# Tuning of the band gap of MgCl2 (R-3m) by pressure

Sought is the pressure at which MgCl2 (R-3m) has a band gap of 6.60 eV, within 0.01 eV. Calculations with r2SCAN+rVV10 in VASP are used. The settings available for runs are limited to 0, 1, 2 and 4 GPa.

The calculation at 0 GPa yields 6.38 eV.

With the end of the range already tried and found too low, the remaining settings all lay on one side. Of these, 1 GPa was chosen next. It gave 6.42 eV.

Continuing in the same direction, a run at 2 GPa gives 6.47 eV.

A linear estimate from the last two runs puts the target near 4.6 GPa. At 4 GPa, the closest setting available, 6.60 eV is obtained.

The target of 6.60 eV is thus met within the tolerance, and the search is concluded after four runs.